The goal is the biaxial strain in the (001) plane that brings the volume per atom of Ga2O3 (C2/m) to 10.768 Å³, within 0.030 Å³. We calculate with PBEsol in Quantum ESPRESSO. Runs exist only at the following settings: 0, +1.5, +3 and +4.5 %.

The first run, at 0 %, gives 10.570 Å³. The value so far is too low. Since stretching a crystal usually gives it more volume, the search moves to +3 %, which gives 11.019 Å³. From a linear estimate through the last two points, the target lies near +1.3 %. We take +1.5 %, the nearest setting, and get 10.789 Å³. The result is close enough to the target, and no further run is needed.